Picking one of the sheets that contain tellurium by its ionisation energy

This search covers 9 sheets that contain tellurium. The target is an ionisation energy of 4.809 eV, within 0.030 eV. We run r2SCAN in GPAW 26.7.0 for one candidate at a time. The structures used here come from an earlier relaxation with rev-vdW-DF2, which is another method. Earlier calculations give the band gap of each candidate. The table lists them.

| candidate | form | band gap (eV) |
|---|---|---|
| WTe2 | turned 180°, Te over a hollow | 1.205 |
| MoTe2 | turned 180°, Te over a hollow | 1.144 |
| SnSb2Te4 | parallel, Te over Sb | 0.552 |
| SnTe | 2 layers | 0.309 |
| WMoTe4 | 2 layers | 1.093 |
| WTeSe | 4 layers | 0.394 |
| Ge2TeSe | single layer | 0.647 |
| Pb2TeSe | single layer | 1.139 |
| WMoTe2Se2 | 2 layers | 1.133 |

For sheets that contain tellurium, earlier results show that a larger band gap mostly goes with a higher ionisation energy. We use this to pick the next candidate. We start with Pb2TeSe. Its ionisation energy comes out as 4.501 eV. Too low. We move to a larger band gap and choose WTe2, whose band gap is 1.205 eV. The result is 4.819 eV. So this crystal is the one we wanted. We stop.